The task was to set the biaxial strain in its plane so that Pt4SeS7 (single layer) had an effective hole mass of 1.042 mₑ, within 0.030 mₑ. Calculations with GLLB-SC in GPAW 26.7.0 answered it. A prior relaxation with r2SCAN supplied the crystal structures. The answer had to come from runs at 0, +0.5, +1 and +2 %. Those were the only settings allowed.

The first run was at +0.5 %. It gave 0.970 mₑ.

The result fell short. We needed a second point, so we ran at +1 %. The value was 1.060 mₑ.

The target was 1.042 mₑ, and this result fell within the tolerance. The search ended.

By interpolation, exactly 1.042 mₑ corresponded to about +0.900 %.